PBE+D3(BJ) calculations in GPAW, one candidate at a time, are used to find which of 8 crystals of space group I4mm has a band gap of 1.306 eV to within 0.080 eV.

From earlier calculations, the volume per atom of each candidate is known:

\begin{tabular}{lr}
\hline
candidate & volume per atom (Å³) \\
\hline
InCuSn & 20.254 \\
ZrGePb2O6 & 12.801 \\
MgSn3O4 & 16.895 \\
MgSnO2 & 16.973 \\
Fe4Te3S & 19.331 \\
YBiTeO2 & 19.258 \\
CdSnO2 & 18.123 \\
InAuSn & 22.431 \\
\hline
\end{tabular}

In earlier results for crystals of space group I4mm, volume per atom and band gap mostly move in opposite directions: a larger volume per atom goes with a smaller band gap. The next candidate is chosen on that basis.

1. First candidate: InAuSn, band gap 0.000 eV.
2. Too low, so a crystal with a smaller volume per atom is next: CdSnO2 (volume per atom 18.123 Å³). It gives 0.707 eV.
3. Too low. MgSn3O4, whose volume per atom is 16.895 Å³, is smaller in volume per atom and gives 1.327 eV.

This crystal is the one that was looked for, and the search ends.